**The minimum direct gap of crystals that contain iodine: a search for a given value**

The question was which of 8 crystals that contain iodine had a minimum direct gap of 0.964 eV, within 0.040 eV. The minimum direct gap was calculated for one candidate at a time with PBE in GPAW. Before these calculations, the structures had been relaxed using rev-vdW-DF2. The mean atomic mass of each candidate was already known and is listed in the following table.

```
candidate	mean atomic mass (u)
InI (Cmcm)	120.9
In2ICl (Amm2)	98.0
GeI2 (CdI2 type)	108.8
CdGe2I6 (P-3m1)	113.2
CdPbI4 (P2/m)	137.9
Ga2PI (R3m)	74.3
TlI (Cmcm)	165.6
Ge2IN (Pmn2_1)	71.5
```

Among crystals that contain iodine, earlier results had shown that a higher mean atomic mass was mostly accompanied by a larger minimum direct gap. I used this to choose the next candidate.

First, In2ICl was calculated, with a result of 1.220 eV. The value exceeded the target, and Ga2PI, whose mean atomic mass of 74.3 u was lower, was calculated next. It gave 0.986 eV. With this result the crystal being looked for had been found, after two runs.